Which biaxial strain in the (001) plane gives the wanted density for SiO2 (rutile)

The task is to find the biaxial strain in the (001) plane at which the density of SiO2 (rutile) reaches 4.130 g/cm³, within 0.007 g/cm³. Calculations with PBEsol in VASP answer it. Settings are fixed in advance. They are -0.75, 0, +0.75 and +1.5 %, and runs are possible at these only.

The first run is at +0.75 %. It gives 4.181 g/cm³.

The value so far is too high. It is known that stretching a crystal usually lowers its density. The next setting is therefore +1.5 %. It gives 4.134 g/cm³.

The result meets the target of 4.130 g/cm³ within the tolerance. The search stops after two runs.